We are looking for a crystal among 8 films that contain indium with a surface energy of 0.834 J/m², give or take 0.020 J/m². Each candidate is calculated in turn with PBEsol in Quantum ESPRESSO 7.5. For each candidate, the mean nearest-neighbour distance is already known from earlier calculations:

```
candidate,crystal structure,film,mean nearest-neighbour distance (Å)
In2Si2O7(110),C2/m,5.2 Å,1.72
InSb(110),zinc blende,4.6 Å,2.78
In2O3(110),C2/m,9.5 Å,2.04
In5Sn(010),C2/m,3.4 Å,3.01
In5As3P2(11-20),R3m,4.2 Å,2.54
InCd(110),P4/nmm,4.5 Å,3.09
InTe(101),I4/mcm,10.7 Å,2.88
Al2In3P5(100),I-4m2,8.1 Å,2.43
```

The choice is guided by a trend seen in earlier results for films that contain indium: the ones with a larger mean nearest-neighbour distance mostly have a lower surface energy.

The first candidate, In2O3(110), gives 1.284 J/m². To bring the value down, we choose a crystal with a larger mean nearest-neighbour distance, namely InTe(101) (2.88 Å). The result is 0.424 J/m². A straight line through the last two results puts the target at a mean nearest-neighbour distance of about 2.48 Å. Of the candidates left, Al2In3P5(100) comes nearest (2.43 Å), and it gives 0.781 J/m². We stopped here without a match. Going by the results so far and the rule we searched with, the crystal we want should have a mean nearest-neighbour distance between 2.04 Å and 2.43 Å, but none of the untried candidates falls in that range. The closest we got was Al2In3P5(100), at 0.781 J/m².